Goal: the biaxial strain in the (001) plane at which the volume per atom of Mg2As2O7 (C2/m) reaches 12.59 Å³, within 0.03 Å³. Calculations use PBE in VASP. The choice is limited to -2, -1, 0, +1 and +2 %. Runs at other settings are not possible.

At 0 %, the first calculation gives 12.29 Å³.
Current value: too low. Since stretching a crystal usually gives it more volume, the search moves toward +2 %. The run at +2 % gives 12.57 Å³.
The target was 12.59 Å³. This result is within the tolerance. No further runs are needed.